The aim is to find which of 11 films that contain copper has a work function of 4.52 eV, to within 0.03 eV. The work function is calculated for one candidate at a time with PBE in GPAW.

The candidates and their mean nearest-neighbour distance, taken from earlier calculations, are shown below.

```
candidate       crystal structure                     film  mean nearest-neighbour distance (Å)
CuAg2Sn(010)               P2_1/m                    9.3 Å                               2.7470
CoCu2Ag(110)               P4/mmm                    7.6 Å                               2.5004
Al3Cu5Sn2(110)                  –  10 Å, Sn at the surface                               2.5921
TiNiCu(110)                  I4mm                   11.1 Å                               2.4876
Ni2Cu5(100)                  C2/m                    7.9 Å                               2.4677
ZnCu(110)               CsCl type                   10.5 Å                               2.5538
Al3Cu5Bi2(110)                  –  10 Å, Bi at the surface                               2.5913
Co5Cu2(001)                     –  12 Å, Cu at the surface                               2.4829
CuSn4(110)                   Ccce                    5.6 Å                               2.7172
AlCu(001)                    Pmmn                    5.2 Å                               2.5621
AlCuSn(110)                     –   8 Å, Sn at the surface                               2.5096
```

Among films that contain copper, a larger mean nearest-neighbour distance has mostly gone with a smaller work function in earlier results. The search uses this to pick the next candidate.

The first calculation, for AlCu(001), gives a work function of 3.77 eV.

The value is below the target. The next candidate has a smaller mean nearest-neighbour distance: Ni2Cu5(100), at 2.4677 Å, which gives 4.59 eV.

Drawing a straight line through the two latest results gives a mean nearest-neighbour distance of about 2.4758 Å. Co5Cu2(001), with 2.4829 Å, is the nearest of those remaining and gives 4.58 eV.

The result exceeds the target, so a crystal with a larger mean nearest-neighbour distance is needed. CoCu2Ag(110), with 2.5004 Å, gives 4.37 eV.

On a linear estimate, the target corresponds to a mean nearest-neighbour distance near 2.4879 Å. Among the remaining crystals TiNiCu(110) is closest, at 2.4876 Å, and its result is 4.52 eV.

This crystal is therefore the one that was looked for, and no further candidates need checking.